For TiVGe2 (Pmmm), the pressure was sought at which the lattice parameter a equalled 3.503 Å to within 0.002 Å. All runs used PBE in VASP 6.6.1. No runs could be made outside the settings 0, 1.5, 3, 4.5 and 6 GPa.

A first calculation at 0 GPa returned 3.548 Å. Because pressure usually shortens the lattice parameters, and because the value so far was too high, the search continued with 1.5 GPa. This run gave 3.536 Å. A straight-line estimate through the last two results gave roughly 5.6 GPa. Rounded to the nearest available setting, 6 GPa, this yielded 3.504 Å. This satisfied the target value, 3.503 Å, within the tolerance. The search was stopped after three runs.